### Which share of Al replaced by In gives MgAl (R-3m) the wanted lattice parameter c

This section looks for the share of Al replaced by In at which the lattice parameter c of MgAl (R-3m) is 14.414 Å, within 0.009 Å. All runs use PBEsol in the unnamed code. Calculations can be carried out only at the following settings: 0, 25, 50 and 100 %.

The first run, at 100 %, gives 14.364 Å. Because the opening run used the extreme setting and fell short of the target, the remaining options all lie on one side of it. Next in line is 50 %, with a result of 14.413 Å. That result lies within the tolerance, so the search stops here after two runs.